**Search for a target density of states near the Fermi level among crystals of space group P3m1**

Using HSE12s in VASP, the density of states near the Fermi level is calculated for candidates from a set of 8 crystals of space group P3m1, one after another, until one reaches 0.129 states/eV per atom within 0.006 states/eV per atom. The crystal structures were relaxed beforehand with a different method, r2SCAN. The mean atomic mass of each candidate is already known and is listed in the table below.

\begin{tabular}{lr}
\hline
candidate & mean atomic mass (u) \\
\hline
ZrNbWC3 & 67.33 \\
CoNiPdSi6 & 43.62 \\
CoNiRuSi6 & 43.02 \\
CoNiPtSi6 & 53.47 \\
CoNiIrSi6 & 53.15 \\
TaNbWC3 & 82.29 \\
HfNbWC3 & 81.88 \\
TiNbWC3 & 60.11 \\
\hline
\end{tabular}

The choice is guided by earlier results for crystals of space group P3m1, in which a higher mean atomic mass was mostly accompanied by a higher density of states near the Fermi level.

Starting with CoNiIrSi6, the search obtains a density of states near the Fermi level of 0.176 states/eV per atom.

Since the result is above the target, a crystal with a lower mean atomic mass is chosen next. This is CoNiPdSi6, whose mean atomic mass is 43.62 u, and its result is 0.133 states/eV per atom.

This crystal meets the target of 0.129 states/eV per atom within the tolerance, and the search ends after two runs.